For Al5GaAs6 (Pmm2), which share of As replaced by P gives a static permittivity of 10.80, within 0.08? I find out by running PBE calculations in VASP. For this exercise, runs are possible at 0, 16.7, 50, 83.3 and 100 % only.

At 0 %, the first result is 12.34. My first run already used a setting at one end of the range, and its value came out too high. That leaves only settings on one side, so I try 50 % next. It gives 11.50. The direction is right but the step was not large enough. I continue to 83.3 % and obtain 11.02. According to a linear estimate from the last two runs, about 99 % should hit the target. The nearest available choice is 100 %. It yields 10.81. That is within the tolerance, which ends the search.

The following table gathers the runs described above, listed in the order I ran them.

| share replaced (%) | static relative permittivity |
|---|---|
| 0 | 12.34 |
| 50 | 11.50 |
| 83.3 | 11.02 |
| 100 | 10.81 |